The question is which of 12 crystals of space group Immm has a formation energy of -2.81 eV/atom, within 0.10 eV/atom. We calculate the formation energy one candidate at a time, with MACE-MPA-0 in MACE 0.3.16. The following table lists the mean nearest-neighbour distance for each candidate, taken from earlier calculations.

| candidate | mean nearest-neighbour distance (Å) |
|---|---|
| Zr3V2N5 | 2.18 |
| NiPd2Si6 | 2.39 |
| Lu2Sc3N5 | 2.29 |
| SiGeSn2O8 | 1.88 |
| AgAuBi2 | 2.94 |
| Ge2SnTeSe2 | 2.87 |
| Li2TiO3 | 2.00 |
| Hf3V2N5 | 2.16 |
| Zr2TiSe6 | 2.72 |
| Ti3V2N5 | 2.07 |
| Ca2Mg2CdO5 | 2.22 |
| ZrSi3O8 | 1.82 |

In earlier results for crystals of space group Immm, the mean nearest-neighbour distance and the formation energy mostly rise together: a larger mean nearest-neighbour distance tends to come with a higher formation energy. This informs which candidate we take.

Our first choice is Zr2TiSe6. The result is -0.94 eV/atom. We are above the target, so we move to a smaller mean nearest-neighbour distance and take Li2TiO3 (2.00 Å). The result is -2.75 eV/atom. So this is the crystal in question, and no further candidates need to be checked.